The question is which pressure gives AlGaPN (R3m) a mean nearest-neighbour distance of 2.053 Å, with a tolerance of 0.002 Å. r2SCAN calculations in VASP 6.6.1 settle it. Runs are restricted to 0, 2.5, 5 and 10 GPa, and the search is confined to these settings.

At 5 GPa, the first calculation gives 2.043 Å. It is known that pressure usually brings the atoms closer together. Because the current value is too low, the next run used 0 GPa and obtained 2.065 Å.

A linear estimate puts the target at roughly 2.7 GPa, so the next run is at 2.5 GPa, the closest setting. It gives 2.054 Å. That result is within the tolerance, and the search stops after three runs.